Among 9 crystals of space group P6_3mc, we look for a net spin moment per atom outside the frozen 4f shells of 2.16 μB, allowing a tolerance of 0.03 μB. The net spin moment per atom outside the frozen 4f shells is computed with PBE+U in VASP, one candidate at a time. Earlier calculations provide the volume per atom for every candidate. These values are collected below.

\begin{tabular}{lr}
\hline
candidate & volume per atom (Å³) \\
\hline
Nd4Eu3Hg3 & 34.4 \\
Eu3Ho5MnGa3 & 27.5 \\
EuTmNiAs2 & 22.1 \\
Li4Eu3TmSn4 & 26.3 \\
Eu3Dy5Ga3Co & 26.9 \\
GdErNiSb2 & 24.3 \\
GdTmNiP2 & 19.1 \\
Eu3Ho5Ga3Fe & 26.9 \\
Pr4Eu3Ir3 & 30.6 \\
\hline
\end{tabular}

The choice of the next candidate follows a tendency seen in earlier results for crystals of space group P6_3mc, where a larger volume per atom mostly goes with a larger net spin moment per atom outside the frozen 4f shells.

For EuTmNiAs2, the first candidate, the net spin moment per atom outside the frozen 4f shells comes out as 1.40 μB. With the result below the target, we continue with Eu3Ho5MnGa3, whose volume per atom is larger at 27.5 Å³. It gives 1.67 μB. This is too low, so a crystal with a larger volume per atom comes next: Pr4Eu3Ir3, whose volume per atom is 30.6 Å³. It gives 2.17 μB. This crystal is therefore the one that was sought, and the search ends after three runs.